Finding a crystal with a set volume per atom among crystals of space group P6_3/mmc

The goal is a volume per atom of 19.95 Å³, to within 0.40 Å³, among 11 crystals of space group P6_3/mmc. Candidates are calculated one after another with PET-OMat-S in UPET.

The mean atomic mass of each candidate is already known:

```
candidate  mean atomic mass (u)
Ga2Cd4O7                  53.93
C                         12.01
Zn3Pt2                   117.26
WB2                       68.49
GdHgPb                   188.35
Nb2SnC                    79.13
Cu3Sn                     77.34
Al3Cu                     36.12
ScWC2                     63.20
Be2Ru                     39.70
Mn3Ir                     89.26
```

In earlier results for crystals of space group P6_3/mmc, mean atomic masses and volumes per atom mostly rise together: a higher mean atomic mass, a larger volume per atom. The selection follows this trend. The calculation for Be2Ru, the first candidate, yields 9.55 Å³. The value falls short of the target, so the next candidate has a higher mean atomic mass. Zn3Pt2, at 117.26 u, gives 17.70 Å³. Too low, so next comes a crystal with a higher mean atomic mass: GdHgPb, at 188.35 u. It gives 27.45 Å³. Outcome after three runs: no hit. The expected range for the mean atomic mass is 117.26 u to 188.35 u, and no candidate left untried lies in it. The value for Zn3Pt2 came closest, at 17.70 Å³.